The question is which of 10 crystals of two elements has a Young's modulus of 380 GPa, within 10 GPa. The Young's modulus is calculated for one candidate at a time with r2SCAN in VASP 6.6.1.

Earlier calculations provide the volume per atom for every candidate. These values are given in the following table.

| candidate | structure | volume per atom (Å³) |
|---|---|---|
| CaIn | CsCl type | 28.4 |
| SiC | P-6m2 | 10.9 |
| TaPd | P4/mmm | 16.1 |
| CoAs | Pnma | 13.1 |
| Ta2O5 | Pmmn | 13.9 |
| Y2Se3 | Immm | 29.4 |
| VC | rock salt | 8.9 |
| MgO | Pm-3n | 14.4 |
| GeO2 | rutile | 9.3 |
| HgF2 | fluorite | 14.3 |

The choice of the next candidate is guided by earlier results for crystals of two elements, in which a larger volume per atom is mostly accompanied by a lower Young's modulus. The first calculation concerns VC. Its Young's modulus comes out at 559 GPa. Since the value exceeds the target, the next candidate should have a larger volume per atom. The calculation for TaPd, whose volume per atom is 16.1 Å³, gives 210 GPa. From the last two results, a straight line gives a volume per atom of about 12.6 Å³ as the estimate for the target. The candidate closest to it among those remaining is CoAs (13.1 Å³), for which the calculation gives 232 GPa. Since the value falls short of the target, the next candidate should have a smaller volume per atom. The calculation for GeO2, whose volume per atom is 9.3 Å³, gives 383 GPa. This lies within the tolerance, and the crystal is accordingly the one being looked for.